Using rev-vdW-DF2 in Quantum ESPRESSO 7.5, we search for the biaxial strain in its plane at which the band gap of Ge2TeSe (single layer) lies within 0.020 eV of 0.777 eV. The setting cannot be varied freely here, because results can be obtained at 0, +1.5, +3 and +6 % and at no other values.

At +6 %, the starting point, the result is 0.998 eV.

With the first setting taken from one end of the range, the value it gives is too high, and so the search can only continue in one direction. Moving on to +1.5 %, we obtain 0.782 eV. This is within the tolerance of the target, so the search ends here.